Calculations with PBEsol in GPAW were used to determine at which share of Te replaced by S the band gap of MgCd3Te2Se2 (Pm) comes to 0.95 eV, within 0.03 eV. Runs are available at 0, 25, 50, 75 and 100 % and at no other settings, which means the setting in question can only be one of these.

Starting at 25 %, the calculation gives 0.69 eV. Since the value is too low and one run cannot indicate the direction, a second calculation is carried out at 75 %, with a result of 0.97 eV. This lies within the tolerance, so the search ends here after two runs.